# A screen of crystals that contain phosphorus by effective hole mass

To find which of 14 crystals that contain phosphorus reached an effective hole mass of 0.25 mₑ, within 0.04 mₑ, candidates were calculated singly with optB88-vdW in CP2K. Before these calculations, the crystal structures had been relaxed with PBEsol. Previous calculations supplied the starting point, namely the band gap of each candidate, listed here.

| candidate | structure | band gap (eV) |
|---|---|---|
| Al5As2P3 | I-4m2 | 1.7 |
| Li3P | P6/mmm | 1.1 |
| Al5InP6 | P31m | 2.0 |
| Li9PN2 | R-3m | 1.2 |
| Al3P2N | Cmc2_1 | 2.1 |
| AlGa4As3P2 | R3m | 0.8 |
| GaBP2 | R3m | 0.5 |
| AsP2N5 | Cm | 2.6 |
| As2PN5 | Cm | 1.9 |
| Ga5As4P | R3m | 0.5 |
| Al3AsP2 | P3m1 | 1.5 |
| Li9P2N | R-3m | 1.2 |
| Al6P5N | P31m | 1.7 |
| AlP | wurtzite | 2.1 |

The choice of candidates drew on a pattern seen earlier in crystals that contain phosphorus: where the band gap was larger, the effective hole mass was mostly larger as well. The search began with Al3P2N, which gave 0.64 mₑ. That was too high, so the next candidate had a smaller band gap: Al3AsP2, with 1.5 eV. It gave 0.32 mₑ. Too high, and the search moved to a smaller band gap, choosing Li9PN2 (1.2 eV), which gave 1.12 mₑ. Contrary to the rule of thumb, Li9PN2 took the value further from the target. The band gap alone did not decide the outcome, and the search continued. With the result too high, the next pick was GaBP2, whose band gap was smaller at 0.5 eV. It gave 0.26 mₑ. GaBP2 met the target with 0.26 mₑ, after four runs.